For TiO2 (rutile), we look for the biaxial strain in the (001) plane that brings the strain normal to the plane to 2.1 %, allowing a tolerance of 0.2 %. Each run is a PBE calculation in VASP. Keep in mind that runs are possible at -3, -1.5, +1.5 and +3 % and at no other settings.

The first run, at -1.5 %, gives 1.0 %.
We know that a crystal that is stretched in a plane usually gets thinner across it. With the current value too low, this points to -3 % as the next setting, and the run there gives 2.2 %.
The run at -3 % gives 2.2 %, close enough to 2.1 %, and the search ends after two runs.
By interpolation between the runs, the exact value 2.1 % corresponds to about -2.88 %.